Using CP2K and PBEsol, the minimum direct gap of 10 crystals that contain germanium is calculated one candidate at a time until a value of 0.96 eV within 0.10 eV is found. Before these calculations, the structures were relaxed with PBE. Values of mean atomic mass, already known, are tabulated for the candidates below.

```
candidate         mean atomic mass (u)
Ge2N2O (Cmc2_1)                  37.85
Si10GeSn (Cm)                    39.35
Ge5SnN8 (R-3m)                   42.42
Si2GeN4 (P2_1/m)                 26.40
HfGe3O8 (Pmmm)                   43.70
Si2GeO6 (C222)                   24.98
Si2GeN4 (Pm)                     26.40
Si4GeSn (Imm2)                   50.61
ZnCdGeO4 (Pmma)                  44.92
Ge5SnN8 (Pm)                     42.42
```

Earlier results for crystals that contain germanium show that those with a higher mean atomic mass mostly have a smaller minimum direct gap. For crystals that contain germanium, this is used to guide the choice.

1. The search starts with Si4GeSn, which gives 0.25 eV.
2. As the last value lies below the target, ZnCdGeO4, with a lower mean atomic mass of 44.92 u, follows. It yields 0.57 eV.
3. From a straight line through the two most recent points, a mean atomic mass of about 37.99 u is expected to meet the target. Among those left, Ge2N2O (37.85 u) is nearest, and its result is 2.62 eV.
4. A linear estimate from the last two results places the target at a mean atomic mass near 43.57 u. The closest remaining candidate is HfGe3O8, at 43.70 u, which yields 0.97 eV.

The target of 0.96 eV is met, so this is the crystal that was looked for.